### Which biaxial strain in the (11-20) plane gives GeSn2Te3 (P-3m1) the mean nearest-neighbour distance I wanted

The question is at which biaxial strain in the (11-20) plane the mean nearest-neighbour distance of GeSn2Te3 (P-3m1) reaches 3.110 Å, within 0.001 Å. I answered it with r2SCAN calculations in the unnamed code. I can only run the calculations at -2, -1, 0, +1 and +2 %, so the answer has to come from one of those settings.

At -2 % the first calculation gives 3.040 Å. So far the value is too low. We know that stretching a crystal usually moves its atoms apart, so the next setting I tried was 0 %. It gave 3.102 Å.

Right direction, not far enough. Going on to +2 % gives 3.114 Å. A straight line through the last two runs reaches the target at about +1.3 %. The nearest setting I can use is +1 %, which gives 3.108 Å. I ended up bracketing 3.110 Å between +1 % and +2 %. These are adjacent settings and neither gets within the tolerance. Of the two, +1 % comes closest at 3.108 Å, and linear interpolation puts the target at about +1.3 %.

To sum up, here is each run in the sequence I carried them out:

```
strain (%),mean nearest-neighbour distance (Å)
-2,3.040
0,3.102
2,3.114
1,3.108
```